You vary the strain along [001] under uniaxial stress for Li3CuB4C4 (P2/m) until its density comes to 2.988 g/cm³ within 0.004 g/cm³. The calculations run in VASP with PBE. Only the settings -1.5, 0, +1.5 and +3 % are available for runs.

You start at 0 % and obtain 3.039 g/cm³.

The current value is too high. From physics we know that stretching a crystal usually lowers its density, so +3 % is the sensible next choice. It yields 2.989 g/cm³.

This lies within the tolerance, so the search stops.